For ZrSiO4 (R-3m), we search for the pressure that brings the band gap to 4.260 eV, allowing a deviation of 0.020 eV. All runs use SCAN in VASP. A relaxation with PBE preceded these calculations and provided the crystal structures. Only the following settings are available for runs: 0, 2, 4 and 6 GPa.

We begin at 4 GPa and obtain 4.130 eV.

The first value lies below the target. To learn which way to move, we add a run at 2 GPa, giving 4.223 eV.

We moved in the right direction, but not far enough. The next run, at 0 GPa, gives 4.324 eV.

The available settings 0 GPa and 2 GPa are neighbours, and the target of 4.260 eV lies between their results, yet neither result is within the tolerance. The closest of the two is 2 GPa, with 4.223 eV. A straight line between the two results reaches the target at about 1.3 GPa.